### Finding a target minimum direct gap among crystals of four elements

We look among 15 crystals of four elements for one with a minimum direct gap of 4.898 eV, within 0.200 eV. The minimum direct gap is calculated with HSE06@PBE in GPAW 26.7.0, one candidate after another. The crystal structures used here had been relaxed beforehand with PBE. For every candidate we already know the mean atomic mass, as given in the following table.

| candidate | structure | mean atomic mass (u) |
|---|---|---|
| Ga2SiGeO7 | Cm | 32.01 |
| Lu2AlGaO6 | Cm | 54.26 |
| NaLi3C2O6 | C2/m | 13.65 |
| LaLu2YO6 | P-3m1 | 67.38 |
| ZrHfPb2O6 | Pmm2 | 78.01 |
| LiSn2BiO6 | P4/mmm | 54.93 |
| BaLiB3S6 | Cc | 33.55 |
| Al2Ga2PN3 | Fmm2 | 33.30 |
| Sr2HfSnO6 | Fm-3m | 56.84 |
| MgZn6CdS8 | P-42m | 49.09 |
| MgPbSeS | Pmm2 | 85.63 |
| Ge2Bi2Te4S | Cm | 122.85 |
| Si2SnCO8 | P3 | 26.24 |
| GaPb2SbO6 | P4/mmm | 70.19 |
| Mg2Zn2TeSe3 | Fmm2 | 67.99 |

We know from earlier results that, within crystals of four elements, a higher mean atomic mass usually comes with a smaller minimum direct gap, and we let this guide the choice.

Starting with Lu2AlGaO6, we obtain a minimum direct gap of 5.209 eV.

We are above the target, so a crystal with a higher mean atomic mass comes next. For Sr2HfSnO6, with 56.84 u, the value is 5.484 eV.

With Sr2HfSnO6 the value moves away from the target, which shows that the mean atomic mass is not the only factor. We carry on with the search. Since the value is too high, we choose LaLu2YO6, which has a higher mean atomic mass of 67.38 u. The calculation yields 4.926 eV.

This crystal therefore meets the target of 4.898 eV within the tolerance, and the search ends after three runs.